At which pressure does the lattice parameter a of MgSn5O6 (Cm) come to 10.25 Å, within 0.05 Å? Calculations with r2SCAN+D3(BJ), run in GPAW, are used to answer this. Only the settings 0, 3, 6 and 9 GPa can be used for runs.

First, 3 GPa is tried, giving 10.38 Å. The value so far is too high. Since pressure usually shortens the lattice parameters, 6 GPa was run next. It gave 10.14 Å. No setting meets the target. The results for the neighbouring settings 3 GPa and 6 GPa bracket 10.25 Å, yet both fall outside the tolerance. 6 GPa comes closest, at 10.14 Å. A straight line between the two results reaches the target near 4.6 GPa.